The goal is a volume per atom of 20.76 Å³ for PdSe2 (Pa-3), give or take 0.02 Å³. The question is what biaxial strain in the (111) plane gets there. We use PET-MAD-S 1.6 calculations in UPET to find out. Runs were possible at a fixed set of settings only. These were -0.8, 0, +0.8 and +1.6 %.

A first calculation at 0 % gives 20.48 Å³. The current value is too low. Here the physics helps, since stretching a crystal usually gives it more volume. The next setting is therefore +1.6 %. It gives 20.76 Å³. That is within the tolerance, and the search ends.